Among 15 crystals that contain zirconium, a crystal with a maximum zone-centre phonon frequency without LO shift of 654 cm⁻¹ within 20 cm⁻¹ is sought. The candidates are calculated one after another with vdW-DF-cx in SIESTA 5.4.2. As a starting point, the mean nearest-neighbour distance of each candidate, as determined in earlier calculations, is shown below.

| candidate | structure | mean nearest-neighbour distance (Å) |
|---|---|---|
| ZrNbCN | P4/mmm | 2.2475 |
| ZrNi2 | cubic Laves | 2.5749 |
| ZrS2 | CdI2 type | 2.5581 |
| ZrTa2 | cubic Laves | 2.9178 |
| ZrN | rock salt | 2.2862 |
| Zr2Ni | I4/mcm | 2.6828 |
| ZrHf2S6 | R-3 | 2.5389 |
| ZrZnCu2Se4 | I-42m | 2.4575 |
| ZrO2 | P4_2/nmc | 2.0859 |
| ZrO2 | fluorite | 2.2026 |
| Zr2CN | P4/mmm | 2.3130 |
| ZrSe2 | fluorite | 2.8461 |
| ZrS2 | fluorite | 2.6947 |
| ZrHfSe4 | C2/m | 2.6766 |
| ZrTiGe2 | P4/mmm | 2.6598 |

Earlier results for crystals that contain zirconium show that those with a larger mean nearest-neighbour distance mostly have a lower maximum zone-centre phonon frequency without LO shift. This trend was used to guide the choice of candidates. For ZrNi2, the first crystal calculated, the maximum zone-centre phonon frequency without LO shift comes out as 305 cm⁻¹. The result lies below the target. Accordingly, ZrO2 (P4_2/nmc), whose mean nearest-neighbour distance of 2.0859 Å is smaller, is calculated next and gives 645 cm⁻¹. This crystal is therefore the one that was sought, and the search was concluded after two runs.